Selecting one of the crystals that contain copper by its maximum zone-centre phonon frequency without LO shift

Aim: to find which of 10 crystals that contain copper has a maximum zone-centre phonon frequency without LO shift of 167.61 cm⁻¹, within 20.00 cm⁻¹. The maximum zone-centre phonon frequency without LO shift is calculated with PBEsol in VASP, one candidate at a time.

Values of mean nearest-neighbour distance from earlier calculations are given for all candidates in the table below.

\begin{tabular}{lr}
\hline
candidate & mean nearest-neighbour distance (Å) \\
\hline
Ni2CuIr (Pmmm) & 2.54 \\
TiCuO2 (R-3m) & 1.90 \\
CuSeCN (P6\_3mc) & 1.51 \\
YCuSO (P-6m2) & 2.14 \\
CuIr (P3m1) & 2.57 \\
ZnCu2Ge (Heusler) & 2.58 \\
AlCoCu (P3m1) & 2.46 \\
CsNa2CuS2 (P4mm) & 2.57 \\
NaHfCuN2 (P-4m2) & 2.19 \\
LiZnCu2 (Heusler) & 2.50 \\
\hline
\end{tabular}

For crystals that contain copper, previous results show that the maximum zone-centre phonon frequency without LO shift is mostly lower where the mean nearest-neighbour distance is larger. The next candidate is chosen with this in mind. First to be calculated is Ni2CuIr, with 259.71 cm⁻¹. This is too high, so a crystal with a larger mean nearest-neighbour distance is taken next: ZnCu2Ge, with 2.58 Å. It gives 164.20 cm⁻¹. This crystal is therefore the one sought, and no further candidates are examined.